Search among films that contain arsenic for a target density of states near the Fermi level

Which of 8 films that contain arsenic has a density of states near the Fermi level of 0.56 states/eV per atom, within 0.02 states/eV per atom? Density of states near the Fermi level is calculated for one candidate at a time with rev-vdW-DF2 in CP2K 2026.2. Table: mean nearest-neighbour distance per candidate, from earlier calculations.

```
candidate           crystal structure                     film  mean nearest-neighbour distance (Å)
BaPdAs(11-20)                   P-6m2                   10.8 Å                                 2.78
Hf2Ge2SbAs(100)                     –   8 Å, As at the surface                                 2.75
BaRu2As2(101)                  I4/mmm                    7.8 Å                                 2.63
Cu4SbAs(001)                        –  12 Å, As at the surface                                 2.59
Sc5In5As4N6(11-20)                  –   8 Å, As at the surface                                 2.29
MoSiAs(001)                         –   8 Å, As at the surface                                 2.64
BaRh2As2(101)                  I4/mmm                   11.5 Å                                 2.61
NiSi2AsP2(010)                      –  11 Å, As at the surface                                 2.29
```

Earlier results for films that contain arsenic show that those with a larger mean nearest-neighbour distance mostly have a higher density of states near the Fermi level. This guides the choice of candidates.

First calculated: BaRu2As2(101), with a density of states near the Fermi level of 1.02 states/eV per atom. Too high. Next candidate with a smaller mean nearest-neighbour distance: Sc5In5As4N6(11-20) (2.29 Å), result 0.37 states/eV per atom. Below target. A candidate with a larger mean nearest-neighbour distance is taken: Cu4SbAs(001), mean nearest-neighbour distance = 2.59 Å, giving 0.44 states/eV per atom. This is too low, so a crystal with a larger mean nearest-neighbour distance is next: BaRh2As2(101), with 2.61 Å. It gives 0.56 states/eV per atom. The crystal sought has been found, after four runs.